Which of these 13 crystals that contain scandium has a band gap of 3.08 eV, within 0.10 eV? I answered this with PBE calculations in VASP, one candidate after another. From earlier calculations I already have the formation energy for every candidate, listed below.

```
candidate      structure  formation energy (eV/atom)
Sc2Ge2Te4S            Cm                       −0.72
Sc2Al2Sn          P4/mbm                       −0.42
Sc2Ga2PN3         I4/mmm                       −0.66
YScF6              P-3m1                       −3.95
Sc2GaInN4          I-4m2                       −0.80
Y2Sc3N5             R-3m                       −1.79
Rb6ScAlO6             Cm                       −1.96
Sc2GaInO6            R32                       −2.55
ScGaAu2S4          P-3m1                       −0.79
Sc3InN4             R-3m                       −1.33
ScCoTe      half-Heusler                       −0.79
ScCoSi              Fmmm                       −0.38
Y2ScAlN4          I4/mmm                       −1.37
```

Earlier results for crystals that contain scandium show that those with a higher formation energy mostly have a smaller band gap. I use this to guide the choice.

Starting with Y2ScAlN4, I obtain a band gap of 0.46 eV.

To bring the value up I go to a lower formation energy: Sc2GaInO6 at −2.55 eV/atom gives 3.07 eV.

This is the crystal I was looking for.